### Solution: picking one of the crystals that contain antimony with a set effective electron mass

Sought is a crystal among 12 crystals that contain antimony whose effective electron mass lies within 0.02 mₑ of 0.50 mₑ. Calculations use PBE in GPAW, one candidate after another. The crystal structures were relaxed beforehand with another method, PBEsol. Earlier calculations give the following values of band gap for the candidates.

```json
[
  {"candidate": "Al2In3SbAs4", "structure": "Cm", "band gap (eV)": 0.337},
  {"candidate": "Cd2Sb2O7", "structure": "Fd-3m", "band gap (eV)": 0.638},
  {"candidate": "Sr2GaSbO6", "structure": "Fm-3m", "band gap (eV)": 1.116},
  {"candidate": "K4AgAuSbAs", "structure": "Cm", "band gap (eV)": 1.086},
  {"candidate": "Al2GaSb3", "structure": "I-4m2", "band gap (eV)": 0.766},
  {"candidate": "BSbO4", "structure": "I4_1/amd", "band gap (eV)": 1.652},
  {"candidate": "Al3Ga2Sb2As3", "structure": "Cm", "band gap (eV)": 0.913},
  {"candidate": "AlGa2SbAs2", "structure": "Pmn2_1", "band gap (eV)": 0.606},
  {"candidate": "AlSbO4", "structure": "P3_221", "band gap (eV)": 2.752},
  {"candidate": "Al3GaSb2As2", "structure": "Pmm2", "band gap (eV)": 0.551},
  {"candidate": "Al3SbAs2", "structure": "Imm2", "band gap (eV)": 1.067},
  {"candidate": "BaSb2O6", "structure": "P-31m", "band gap (eV)": 3.108}
]
```

To choose the next candidate, use the trend seen earlier for crystals that contain antimony: those with a larger band gap mostly have a larger effective electron mass.

The first candidate is Cd2Sb2O7, with an effective electron mass of 0.19 mₑ. Since the value is too low, the search moves to a larger band gap. The choice is AlSbO4 (2.752 eV), which gives 0.49 mₑ. That matches the target of 0.50 mₑ, and the search stops after two runs.